We want the share of Si replaced by Ge at which the mean nearest-neighbour distance of Si (diamond) comes to 2.386 Å, give or take 0.005 Å, and we are finding it with MACE-MPA-0 in MACE. Only 0, 25, 62.5, 87.5 and 100 % are open to us as settings for the runs.

Starting from 87.5 %, we get 2.439 Å. That is too high, and one run doesn't tell us which way to go, so we tried 100 % next. It gives 2.476 Å. Drawing a straight line through the last two results puts the target near 70 %. We ran the closest available setting, 62.5 %, and got 2.422 Å. From the last two points, a straight line hits the target at roughly 37 %. The closest setting on offer is 25 %, with a result of 2.383 Å. That is within the tolerance, so the search ends here after four runs.